The aim here is to find the pressure at which the lattice parameter c of CuHgAs (P4/nmm) comes to 7.1820 Å, within 0.0200 Å. Each step is a PBE calculation run in the unnamed code. Since calculations could be done at 0, 1.5, 3 and 6 GPa only, the question must be answered among these values.

A first calculation at 0 GPa yields 7.3795 Å. At present the result is too high. We know that pressure usually shortens the lattice parameters, and this points towards 1.5 GPa. That setting gives 7.3058 Å. The linear estimate from the last two runs is about 4.0 GPa. The nearest setting we can use is 3 GPa, giving 7.2402 Å. Still short of the target, we push on to 6 GPa, where the result is 7.1446 Å. The target of 7.1820 Å lies between the results for 3 GPa and 6 GPa, which are neighbouring settings, but neither result is within the tolerance. The closer of the two is 6 GPa, at 7.1446 Å. A straight line between them would reach the target at about 4.8 GPa.